For La4Ti3O12 (R-3), which biaxial strain in the (0001) plane gives a density of 6.490 g/cm³ within 0.010 g/cm³? Calculations with PBEsol in VASP decide. Given: calculations can be carried out at -2.25, -1.5, -0.75 and 0 % and at no intermediate or further setting.

Starting at 0 %: 6.458 g/cm³.

The value so far is too low. Since stretching a crystal usually lowers its density, the next setting is -0.75 %, on the side this indicates. It gives 6.515 g/cm³. The available settings do not reach 6.490 g/cm³ within the tolerance. The bracketing neighbours are -0.75 % and 0 %, and the closer of the two is -0.75 %, with 6.515 g/cm³. Joining the two results by a straight line, the target corresponds to about -0.42 %.